Finding the biaxial strain in the (110) plane that gives ZnSiAs2 (I-42d) a chosen mean nearest-neighbour distance

For ZnSiAs2 (I-42d), we search for the biaxial strain in the (110) plane that brings the mean nearest-neighbour distance to 2.334 Å, accepting any result within 0.003 Å. All runs use r2SCAN in VASP. Runs are available at -3.6, -2.4, -1.2 and 0 % and at no other settings.

A first calculation at 0 % returns 2.387 Å. The value obtained so far is too high. Since stretching a crystal usually moves its atoms apart, the next run uses -2.4 %, which gives 2.350 Å. Fitting a straight line through the last two runs, we expect the target near -3.4 %. The closest setting available is -3.6 %, and there the result is 2.334 Å. With this result inside the tolerance, we stop after three runs.